We look for a substitution energy of 2.8 eV, within 0.2 eV, among 9 phosphorus-doped crystals that contain boron. The substitution energy is calculated with PET-MAD-S 1.6 in UPET 0.3.1, one candidate at a time.

Here is the distance to the site's neighbours of each candidate, as found in earlier calculations.

| candidate | crystal structure | defect | mean distance to neighbours (Å) |
|---|---|---|---|
| Mo5SiB2 | I4/mcm | P-doped, cell of 32 atoms | 2.4083 |
| WB2 | P6_3/mmc | P-doped, cell of 48 atoms | 1.8696 |
| Mn2B | I4/mcm | P-doped, cell of 24 atoms | 2.2105 |
| YB4 | P4/mbm | P-doped, cell of 40 atoms | 1.8806 |
| TiB | Pnma | P-doped, cell of 32 atoms | 1.9758 |
| MgB2 | P6/mmm | P-doped, cell of 72 atoms | 1.9187 |
| AlB2 | P6/mmm | P-doped, cell of 72 atoms | 1.8527 |
| YB6 | Pm-3m | P-doped, cell of 56 atoms | 1.8634 |
| WB3 | R-3m | P-doped, cell of 32 atoms | 1.8773 |

We can lean on earlier results for phosphorus-doped crystals that contain boron. In those, crystals with a larger distance to the site's neighbours mostly had a lower substitution energy. The choice follows this trend.

Our first calculation is for P-doped WB2. It gives 4.3 eV. This is too high, so we go to a crystal with a larger distance to the site's neighbours. That is P-doped TiB, with 1.9758 Å. Its result is -0.8 eV. From the last two results, a straight line points to a distance to the site's neighbours of roughly 1.9008 Å. We take P-doped MgB2, with 1.9187 Å, as the closest. It gives -0.6 eV. Too low. The next candidate should have a smaller distance to the site's neighbours. We choose P-doped WB3, whose distance to the site's neighbours is 1.8773 Å, and get 2.9 eV. That is close enough to 2.8 eV. This crystal is the one we wanted.